Finding a crystal with a given minimum direct gap among films that contain calcium

The question is this. Which of 9 films that contain calcium has a minimum direct gap of 1.6 eV, within 0.1 eV? The minimum direct gap is calculated for one candidate at a time, with r2SCAN+D3(BJ)-ATM in the unnamed code. For each candidate, the mean nearest-neighbour distance has already been calculated. We collect these values here.

```
candidate,crystal structure,film,mean nearest-neighbour distance (Å)
SrCa4O5(010),C2/m,5.1 Å,2.3131
Sr3Ca3Ti6S4O14(100),–,"8 Å, S at the surface",2.0681
SrCaZn4P4(010),C2/m,4.0 Å,2.4513
SrCaTi2O6(100),–,"8 Å, O at the surface",1.9890
Sr3Ca3Ti6Se4O14(100),–,"8 Å, Se at the surface",2.0863
KCaCO3F(11-20),P-6m2,12.9 Å,1.7601
Ca2Ge3O8(110),C2/m,15.4 Å,1.8909
CaSO4(001),Cmcm,10.5 Å,1.6163
Ca2NCl(11-20),R-3m,7.2 Å,2.4015
```

The choice is guided by a trend. For films that contain calcium, those with a larger mean nearest-neighbour distance mostly show a smaller minimum direct gap.

The first candidate is Sr3Ca3Ti6Se4O14(100). Its minimum direct gap comes out as 1.2 eV. The result lies below the target. We therefore turn to a crystal with a smaller mean nearest-neighbour distance: SrCaTi2O6(100), at 1.9890 Å. Its value is 2.9 eV. A straight line through the last two results puts the target at a mean nearest-neighbour distance of about 2.0634 Å. Of the remaining candidates, Sr3Ca3Ti6S4O14(100) comes nearest, at 2.0681 Å. It gives 1.7 eV. This is the crystal we were looking for.